## What biaxial strain in the (001) plane gives NbCrN (P4/nmm) the density of states near the Fermi level we want?

The question here is which biaxial strain in the (001) plane brings the density of states near the Fermi level of NbCrN (P4/nmm) to 0.355 states/eV per atom, within 0.005 states/eV per atom. We answer it with PBE calculations in CP2K. The possible settings are -1.2, 0, +1.2 and +2.4 %. Runs at other values are not an option.

We start at 0 % and get 0.387 states/eV per atom. That is too high, and a single run does not show which way to go, so the next run is at −1.2 %. It gives 0.357 states/eV per atom. This meets the target of 0.355 states/eV per atom within the tolerance, so no further runs are needed. In all, the search took two runs.